Which of 15 crystals that contain selenium has a volume per atom of 23.428 Å³, within 0.400 Å³? You calculate the volume per atom for one candidate at a time with PBEsol in VASP. For each candidate you already know the mean atomic mass, as listed here.

```
candidate           mean atomic mass (u)
ZnCd5Se4S2 (P3m1)                  83.95
CoCu2GeSe4 (I-42m)                 71.82
Zn4Be2Te3Se3 (Cm)                  74.94
ZrTiSe4 (Cmmm)                     75.83
Mg3HgTe2SeS (P3m1)                 79.97
Mg2Cd2Te3Se (Pmmm)                 91.90
Mg6TeSeS4 (P3)                     40.05
In2Se2S (Imm2)                     83.93
Pr2SeO2 (P-3m1)                    78.56
Hg4TeSeS2 (Pmm2)                  134.13
LiAsSe2 (C2/m)                     59.95
Zn2GaAgSe4 (I-42m)                 78.03
Cd6TeSe5 (Cm)                      99.74
Ti3SiSe8 (C2/m)                    66.95
Rb2CdSe2O6 (R-3m)                  48.84
```

Past results for crystals that contain selenium guide the search. In these crystals a higher mean atomic mass mostly means a larger volume per atom.

1. Cd6TeSe5 comes first, with a volume per atom of 29.187 Å³.
2. The result lies above the target. You move to a lower mean atomic mass and pick Ti3SiSe8 (66.95 u), which yields 20.618 Å³.
3. A straight line through the two latest results reaches the target at a mean atomic mass of about 77.70 u. The best match left is Zn2GaAgSe4 (78.03 u), and it yields 23.328 Å³.

The value is close enough to 23.428 Å³, so this crystal is the answer.